The target here is a mean nearest-neighbour distance of 2.546 Å for ZnCu2GeTe4 (I-4), accepted within 0.001 Å. Runs at different values of the biaxial strain in the (001) plane are calculated with PBEsol in the unnamed plane-wave code until one meets it. No run can be made at settings other than -1.6, -0.8, 0, +0.8 and +1.6 %.

The first run, at 0 %, gives 2.556 Å. A result that is too high can be corrected with a known relation, namely that stretching a crystal usually moves its atoms apart. Following it, the search continues at −0.8 %, which gives 2.551 Å. From the last two runs, a linear estimate puts the target at about −1.60 %. The run is made at −1.6 %, the nearest available setting, and gives 2.546 Å. With this result inside the tolerance, the workflow stops, having used three runs in total.

For reference, the following table gives each run in sequence, as it was performed.

| strain (%) | mean nearest-neighbour distance (Å) |
|---|---|
| 0 | 2.556 |
| −0.8 | 2.551 |
| −1.6 | 2.546 |